The biaxial strain in the (100) plane at which the mean nearest-neighbour distance of In2Ge2O7 (C2/m) reaches 1.8369 Å, within 0.0006 Å, is determined from vdW-DF-cx calculations performed with SIESTA 5.4.2. Runs could be performed at -3.6, -2.4, -1.2 and 0 % only.

At 0 %, a value of 1.8454 Å is obtained. The current value was too high. Given that stretching a crystal usually moves its atoms apart, a run at -1.2 % was carried out, and 1.8406 Å was found.

A linear estimate from the last two runs places the target near -2.1 %, so the closest available setting, -2.4 %, is used next and yields 1.8367 Å. With this value, the target of 1.8369 Å is reached within the tolerance after three runs, and the search was stopped.